Which of the crystals that contain phosphorus has the wanted minimum direct gap?

We look for a minimum direct gap of 0.28 eV, to within 0.06 eV, among 10 crystals that contain phosphorus, calculating the candidates one by one with PBE in Quantum ESPRESSO. Each candidate comes with a known mean atomic mass, as listed below.

| candidate | mean atomic mass (u) |
|---|---|
| AlInAsP (R3m) | 62 |
| Ga7As6P (R3m) | 69 |
| AlGa4P5 (I-4m2) | 46 |
| KPS3 (C2/m) | 33 |
| Al4GaAsP4 (Cm) | 38 |
| Al2GaIn4P7 (R3m) | 57 |
| GaP (wurtzite) | 50 |
| AlGaInP3 (Imm2) | 51 |
| Bi4PClO4 (C2/m) | 97 |
| GaP (Pa-3) | 50 |

Previous results for crystals that contain phosphorus point to a simple trend, in which those with a higher mean atomic mass mostly have a smaller minimum direct gap. The choice of candidates follows this trend. For the first candidate, Al4GaAsP4, the calculation gives 1.77 eV. Too high, so we move to a higher mean atomic mass and try Ga7As6P (69 u). Its result is 0.30 eV. With this result inside the tolerance, the search has found its crystal after two runs.